Which of 12 crystals that contain potassium has a minimum direct gap of 4.65 eV, within 0.10 eV? Minimum direct gap is calculated for one candidate at a time with r2SCAN in the unnamed plane-wave code. Each candidate is listed with its known mean atomic mass.

| candidate | mean atomic mass (u) |
|---|---|
| KNbO3 (Amm2) | 36.00 |
| KSnI3 (cubic perovskite) | 107.70 |
| KYNiO3 (Imm2) | 39.12 |
| KBi4IO6 (P6/mmm) | 91.49 |
| KYPdO3 (Imm2) | 47.07 |
| KYS2 (R-3m) | 48.03 |
| KNbO3 (P4mm) | 36.00 |
| K2TaAsO6 (Fm-3m) | 43.01 |
| KLaSn2O6 (P4/mmm) | 51.14 |
| K3VO4 (I-42m) | 29.03 |
| K2Na2I2O (I4/mmm) | 56.28 |
| K2CO3 (C2/c) | 23.03 |

Earlier results for crystals that contain potassium show that those with a higher mean atomic mass mostly have a smaller minimum direct gap. This guides the choice of candidates.

The search starts with KNbO3 (P4mm), which gives 2.90 eV.

Too low. Next candidate with a lower mean atomic mass: K2CO3 (23.03 u), result 4.61 eV.

This crystal is the one that was looked for.